Question: at what share of S replaced by Br is the distance to the site's neighbours of BeS (zinc blende) equal to 2.4351 Å, within 0.0200 Å? Method: PBEsol calculations with the unnamed code. The choice is limited to 0, 3.7, 6.25 and 12.5 %, the only settings at which runs can be made.

Start with 6.25 %: the result is 2.3785 Å.

This is below the target, but one point does not give a direction. A second run at 3.7 % gives 2.3346 Å.

A straight line through the last two runs reaches the target at about 9.5 %. The nearest available setting is 12.5 %, which gives 2.4353 Å.

This is within the tolerance, so the search stops here.

The runs described above appear below in the same order as they were made.

<table>
<tr><th>share replaced (%)</th><th>mean distance to neighbours (Å)</th></tr>
<tr><td>6.25</td><td>2.3785</td></tr>
<tr><td>3.7</td><td>2.3346</td></tr>
<tr><td>12.5</td><td>2.4353</td></tr>
</table>